Matching a wanted work function within films with (110) faces that contain silicon

Among 12 films with (110) faces that contain silicon, the workflow searches for one with a work function of 4.8 eV within 0.1 eV. The work function is obtained from PBE calculations in the unnamed plane-wave code, one candidate at a time.

Earlier calculations provide the mean nearest-neighbour distance for every candidate, as shown in the following table.

```
candidate          crystal structure                     film  mean nearest-neighbour distance (Å)
VCoSi(110)              half-Heusler                   15.3 Å                                 2.31
HfTiSi2Ge2(110)                 F222                    6.5 Å                                 2.53
Cr2Ni5Mo3Si5(110)                  –  10 Å, Cr at the surface                                 2.35
ZrTiSi4(110)                    F222                    8.6 Å                                 2.54
Nb2Ni5Mo3Si5(110)                  –  10 Å, Nb at the surface                                 2.38
Ni2Si(110)              antifluorite                   13.2 Å                                 2.28
ZrSi2(110)                      Fddd                   11.0 Å                                 2.57
Si2GeSn(110)                  P4/mmm                    8.2 Å                                 2.62
ZrHf2Si6(110)                      –  11 Å, Zr at the surface                                 2.53
NiSi2(110)                  fluorite                    9.6 Å                                 2.32
V2Ni5Mo3Si5(110)                   –   10 Å, V at the surface                                 2.37
Hf2TiSi6(110)                      –  11 Å, Ti at the surface                                 2.51
```

Among films with (110) faces that contain silicon, a larger mean nearest-neighbour distance has mostly gone with a smaller work function in earlier results. This trend guides the choice of candidates.

The first candidate is Hf2TiSi6(110), with a calculated work function of 3.6 eV. Because the value is too low, the search turns to Ni2Si(110), which has a smaller mean nearest-neighbour distance (2.28 Å). The calculation gives 4.9 eV. The search is complete after two runs, because this crystal matches the target within the tolerance.